**A target surface energy among films that contain indium**

Among 14 films that contain indium, one with a surface energy within 0.04 J/m² of 1.02 J/m² is sought. Calculations with PET-OMat-S+D3(BJ) in UPET 0.3.1 are run for one candidate at a time. For each candidate, the mean nearest-neighbour distance is already known from earlier calculations:

\begin{tabular}{lrrr}
\hline
candidate & crystal structure & film & mean nearest-neighbour distance (Å) \\
\hline
Al2In3SbP4(010) & Cm & 6.2 Å & 2.46 \\
AlGa2In2P5(11-20) & R3m & 6.0 Å & 2.40 \\
AlInSe3(11-20) & R3c & 6.6 Å & 2.48 \\
In2PN(100) & Pmn2\_1 & 7.6 Å & 2.23 \\
GaIn2P3(100) & I-4m2 & 6.1 Å & 2.46 \\
ScInN2(11-20) & P3m1 & 3.5 Å & 2.03 \\
Al3InSb2P2(010) & Cm & 4.2 Å & 2.42 \\
Ga2In3Sb2As3(11-20) & R3m & 6.5 Å & 2.60 \\
GaIn5As6(010) & Cm & 6.5 Å & 2.59 \\
AlGaIn3As5(010) & Cm & 4.2 Å & 2.49 \\
In4SbAs3(11-20) & P3m1 & 4.4 Å & 2.65 \\
AlGaInSb3(010) & Imm2 & 8.9 Å & 2.70 \\
Sc4InN5(010) & Immm & 4.6 Å & 2.18 \\
GaInBiAs(11-20) & R3m & 4.5 Å & 2.57 \\
\hline
\end{tabular}

The choice of candidates follows a pattern seen in earlier results for films that contain indium: a larger mean nearest-neighbour distance mostly comes with a lower surface energy. Starting with GaIn2P3(100), the calculation gives 0.89 J/m². Since the value is below the target, a candidate with a smaller mean nearest-neighbour distance is chosen: AlGa2In2P5(11-20), at 2.40 Å. Its result is 0.93 J/m². A linear estimate from the last two results gives a mean nearest-neighbour distance of about 2.27 Å. With 2.23 Å, In2PN(100) is the closest of the remaining crystals, and it yields 0.94 J/m². The result falls short of the target. Moving to a smaller mean nearest-neighbour distance, the next candidate is Sc4InN5(010) (2.18 Å), which gives 1.47 J/m². The search closes here with no crystal found, after four runs. Expected range for mean nearest-neighbour distance, from the results and the search rule: 2.18 Å to 2.23 Å. No candidate that is still untried lies within it. Closest result: 0.94 J/m², for In2PN(100).